The study seeks the strain along [001] under uniaxial stress at which WO3 (Cmcm) has a minimum direct gap of 1.19 eV, within 0.02 eV. We run PBE in CP2K to find it. Before these calculations, we relax the crystal structures with r2SCAN. Runs are available at 0, +1.2, +2.4 and +3.6 % and at no other setting.

At +3.6 %, the first calculation yields 1.12 eV.

Because the first run sits at an extreme setting and falls short of the target, every remaining candidate lies on one side of it. The next run uses +2.4 % and yields 1.23 eV.

No available setting meets the tolerance. The neighbouring settings +2.4 % and +3.6 % bracket the target of 1.19 eV, yet both miss it. Of the two, +2.4 % comes closest at 1.23 eV. Linear interpolation places the target at about +2.8 %.